Search among crystals that contain bromine for a given electronic permittivity

Among 11 crystals that contain bromine, one with an electronic permittivity of 3.4 within 0.1 is sought. r2SCAN calculations in the unnamed code, one candidate at a time.

The band gap of the candidates, from earlier calculations:

| candidate | structure | band gap (eV) |
|---|---|---|
| Ac2PH2Br | P-3m1 | 1.96 |
| LiBr | rock salt | 5.87 |
| K4IBr2Cl | I4/mmm | 4.59 |
| Ac2AsH2Br | P-3m1 | 1.86 |
| MgSnPbBr6 | P312 | 2.24 |
| CsBr | CsCl type | 5.19 |
| AgBr | wurtzite | 1.56 |
| RbPbBr3 | Pnma | 3.22 |
| Cs4Sn4BrCl11 | Pm | 3.37 |
| CsPbBr3 | Pnma | 3.28 |
| MgBr2 | rutile | 4.02 |

The search is guided by earlier results for crystals that contain bromine: where the band gap is larger, the electronic permittivity is mostly lower.

1. Starting with K4IBr2Cl: electronic permittivity 2.7.
2. Since the target is undershot, the next candidate is MgBr2, whose band gap is smaller at 4.02 eV, and it returns 3.3.

Close enough to 3.4, so this is the crystal sought.